Among 10 crystals of 5 elements, we look for one whose density is 4.36 g/cm³, to within 0.08 g/cm³. Each candidate is calculated separately with MACE-MPA-0, using MACE 0.3.16. The table below lists the mean atomic mass of each candidate, which is already known.

```
candidate       structure  mean atomic mass (u)
Sc2ZrAs2SeS          Pmm2                  63.1
Ti3Al3CoIr2Ru3       Imm2                  80.9
NaGaSiGeO6             C2                  28.9
NaLiGeTeO6             R3                  32.6
Ba4ZnCd3Se4O4          Pm                  83.2
Li4Ti2SiGeO10       P-4m2                  21.3
MgZn2CdSi2O8           C2                  32.3
Zn2Cd2GeSnO8         Pmm2                  48.2
MgZnCd2SO3             Pm                  49.3
GaCuSiSnO6             R3                  37.6
```

For crystals of 5 elements, earlier results suggest a simple trend: the mean atomic mass and the density tend to rise together, so a higher mean atomic mass mostly means a higher density. We let this trend guide the search.

Our starting candidate is NaGaSiGeO6. Its density turns out to be 4.19 g/cm³. That lies below the target, so we look for a higher mean atomic mass. The choice is MgZn2CdSi2O8, whose mean atomic mass is 32.3 u, and the result is 4.29 g/cm³. This is close enough to the target, so we have found the crystal in question.